This entry searches 14 bismuth-doped crystals for a substitution energy of 5.82 eV within 0.20 eV. Each candidate is calculated in turn with PBE+D3(BJ) in the unnamed code. Earlier calculations provide the change in volume per atom for all candidates, as shown here.

```
candidate  crystal structure                                                                defect  change in volume (%)
Mo2TeSe3                P3m1  Bi-doped, −1.5% biaxial strain in the (0001) plane, cell of 24 atoms                   1.9
Zr3Te5S                 P3m1                                            Bi-doped, cell of 36 atoms                  −0.5
PtSnS4                 P-3m1    Bi-doped, +2% biaxial strain in the (0001) plane, cell of 24 atoms                  −1.2
NbWSeS3                 P3m1                                            Bi-doped, cell of 24 atoms                   3.8
WMo3Se6S2                 Cm                                            Bi-doped, cell of 24 atoms                   5.2
NbSnTe4                 P2/m                                            Bi-doped, cell of 24 atoms                   0.9
TaSe2               P6_3/mmc                                            Bi-doped, cell of 24 atoms                   4.0
ReMo3S8                 Pmm2                                            Bi-doped, cell of 24 atoms                   5.3
TaWSe3S                 P3m1                                            Bi-doped, cell of 24 atoms                   4.4
NbWO4                  P-6m2  Bi-doped, +1.5% biaxial strain in the (0001) plane, cell of 24 atoms                   0.2
WMo3Se3S5                 Pm                                            Bi-doped, cell of 24 atoms                   2.0
TaMoSe2S2               P3m1                                            Bi-doped, cell of 24 atoms                   1.4
GaInTeSe                  Cm                                            Bi-doped, cell of 32 atoms                  −0.4
HfTiTe4                P-3m1                                            Bi-doped, cell of 24 atoms                   3.8
```

The candidates are bismuth-doped crystals. Earlier results for bismuth-doped crystals indicate that a larger change in volume per atom mostly comes with a higher substitution energy, and this guides which candidate is tried. A first calculation for Bi-doped GaInTeSe yields 1.25 eV. The next candidate, Bi-doped ReMo3S8, has a larger change in volume per atom of 5.3 % and gives 5.81 eV. The search stops here, since this crystal meets the target. Total: two runs.